Which biaxial strain in the (100) plane gives WP2 (Cmc2_1) the in-plane stress we want

For WP2 (Cmc2_1), I look for the biaxial strain in the (100) plane at which the in-plane stress comes to -4.731 GPa, within 1.000 GPa, using HSEsol+SOC in the unnamed code. Keep in mind that the setup allows -2, -1, +1 and +2 % and nothing else.

At -2 %, the first run comes out at -10.355 GPa.

At this point the result is too low, and more stretching needs more tensile stress. That points to +1 %, and the run there gives 4.710 GPa.

Going by a straight line through the last two points, the target lies at about -0.9 %. So I take -1 %, the nearest setting, which gives -5.057 GPa.

This lies within the tolerance, so I stop the search.